**Finding the biaxial strain in the (001) plane that gives Ti2CuS4 (spinel) a chosen strain normal to the plane**

At what biaxial strain in the (001) plane does the strain normal to the plane of Ti2CuS4 (spinel) reach −1.22 %, to within 0.20 %? We answer this with calculations using GFN1-xTB in tblite. Only the settings -2, -1, +1 and +2 % are open to calculation, and no values in between can be tried.

Starting at −2 %, we find 2.19 %.

So far the value is too high. Physics gives a clear hint here: a crystal that is stretched in a plane usually gets thinner across it. Following that hint, we move to +1 % and obtain −1.12 %.

The search is finished, since this value is close enough to −1.22 %. It took two runs.